Matching a wanted volume per atom within crystals that contain cadmium

The goal is a crystal with a volume per atom of 19.43 Å³. A deviation of up to 0.70 Å³ is accepted. There are 14 crystals that contain cadmium to choose from. We calculate them one by one with PET-OMAD-S in UPET.

The known mean atomic mass of the candidates is as follows.

\begin{tabular}{lr}
\hline
candidate & mean atomic mass (u) \\
\hline
Mg2ZnCdS4 (P4mm) & 44.33 \\
Mg2Cd (antifluorite) & 53.67 \\
Cd3Se2S (Immm) & 87.87 \\
Sc2ZnCd (Heusler) & 66.93 \\
Cd8TeSe4S3 (R3m) & 89.93 \\
Mg2CdHg2Te5 (C222\_1) & 120.02 \\
CdPb4Se5 (I-4m2) & 133.61 \\
Na2CdSnTe4 (I-42m) & 98.44 \\
MgCd2TeS2 (P3m1) & 73.47 \\
Sr3CdO4 (Pm-3m) & 54.91 \\
Be2CdGe2 (P4/nmm) & 55.14 \\
Mg3CdTe2Se2 (Pm) & 74.81 \\
Al2Cd3Pt3 (Pmm2) & 122.05 \\
MgZnCdO3 (P3m1) & 41.68 \\
\hline
\end{tabular}

The choice follows a trend seen in earlier results for crystals that contain cadmium. Those with a higher mean atomic mass mostly have a larger volume per atom. We start with Na2CdSnTe4. The calculated volume per atom is 29.66 Å³. The value exceeds the target. A lower mean atomic mass is called for. Be2CdGe2 has 55.14 u and gives 15.30 Å³. From the last two results, a linear estimate gives a mean atomic mass of about 67.59 u. Among the remaining crystals, Sc2ZnCd is nearest, at 66.93 u. The calculation gives 19.67 Å³. This is the crystal that was sought.